Which of 12 crystals of space group P-43m that contain antimony has a lattice parameter a of 6.268 Å, within 0.030 Å? The lattice parameter a is calculated for one candidate at a time with MACE-MPA-0 in MACE. Known values of mean atomic mass for the candidates:

| candidate | mean atomic mass (u) |
|---|---|
| B4Sb3P | 55 |
| Ta4Fe4BiSb3 | 127 |
| Ga4SbAs3 | 78 |
| In4Sb3N | 105 |
| AlIn3Sb4 | 107 |
| Ga4Sb3P | 84 |
| Hf4CoIr3Sb4 | 153 |
| Lu3YNi4Sb4 | 111 |
| Al4SbAs3 | 57 |
| Ga3InSb4 | 101 |
| In4Bi3Sb | 151 |
| Zn3Sb2P4 | 63 |

Among crystals of space group P-43m that contain antimony, a higher mean atomic mass mostly goes with a larger lattice parameter a, according to earlier results. The search uses this.

The search starts with In4Sb3N, which gives 6.196 Å. The value is below the target, so Lu3YNi4Sb4 comes next. Its mean atomic mass, 111 u, is higher, and its result is 6.288 Å. This crystal meets the criterion, so no further candidates are checked.